Finding a crystal with a given ionisation energy among films with (100) faces

Which of 15 films with (100) faces has an ionisation energy of 5.04 eV, within 0.09 eV? We calculated the ionisation energy one candidate at a time with PBE in VASP 6.6.1.

From earlier calculations, the candidates have the following values of mean nearest-neighbour distance.

| candidate | crystal structure | film | mean nearest-neighbour distance (Å) |
|---|---|---|---|
| GaIn2N3(100) | I-4m2 | 3.4 Å | 1.97 |
| Ga2In3As5(100) | I-4m2 | 4.3 Å | 2.53 |
| CsClO3(100) | Pmn2_1 | 6.6 Å | 1.84 |
| Mg5CdO6(100) | C2/m | 9.2 Å | 2.08 |
| In5AsP4(100) | I-4m2 | 8.5 Å | 2.57 |
| TiSiO4(100) | Cmmm | 9.4 Å | 1.79 |
| AlIn2Sb3(100) | I-4m2 | 9.2 Å | 2.78 |
| Al3As2N(100) | I-4m2 | 9.4 Å | 2.17 |
| BaLaGaO4(100) | I4mm | 9.9 Å | 2.14 |
| In2SeS(100) | Pmn2_1 | 6.1 Å | 2.51 |
| LiAgF2(100) | Pmn2_1 | 4.7 Å | 1.95 |
| SrTiO3(100) | I4/mcm | 11.1 Å | 2.00 |
| Sr2MgWO6(100) | I4/m | 5.6 Å | 1.97 |
| GaInO3(100) | C2/m | 6.5 Å | 1.94 |
| Ga2AsP(100) | C2/m | 13.1 Å | 2.39 |

Since films with (100) faces with a larger mean nearest-neighbour distance have mostly shown a lower ionisation energy in earlier results, the candidates are chosen with this in mind.

For TiSiO4(100), the first candidate, the ionisation energy is 7.44 eV. This is too high, so we turned to a crystal with a larger mean nearest-neighbour distance: In5AsP4(100), whose mean nearest-neighbour distance is 2.57 Å, gives 5.12 eV. With this the target of 5.04 eV is met within the tolerance, and this crystal is the answer.